## Target mean nearest-neighbour distance for GaInAs2 (R3m), varying the biaxial strain in the (0001) plane

Target: a mean nearest-neighbour distance of 2.495 Å for GaInAs2 (R3m), within 0.001 Å, to be reached by adjusting the biaxial strain in the (0001) plane. Runs use PBEsol in VASP. We can run at -1.5, -1, -0.5 and 0 %, nothing in between.

Starting at 0 %: 2.499 Å. Current result too high, and stretching a crystal usually moves its atoms apart, so the search moves to -0.5 %. Result: 2.495 Å. This is within the tolerance, so the search ends.